To find the strain along [100] under uniaxial stress at which HgCdTe2 (P-4m2) has a mean nearest-neighbour distance of 2.8424 Å (within 0.0005 Å), I did a series of PET-MAD-S 1.6 runs with UPET 0.3.1. Bear in mind that the only settings available for runs are -2, -1, 0, +1 and +2 %.

Starting at +2 %, I obtained 2.8435 Å.

So far the value had come out too high. As stretching a crystal usually moves its atoms apart, the sensible next step was 0 %, and that run gave 2.8390 Å.

Since the target falls between what 0 % and +2 % gave, I did a run at +1 %, which lies between the two, and got 2.8411 Å.

So the search ends without a match. The target, 2.8424 Å, falls between the results for the neighbouring settings +1 % and +2 %, and neither is within the tolerance. The closest result is 2.8435 Å, for +2 %. On a straight line between the two, the target would be met at about +1.5 %.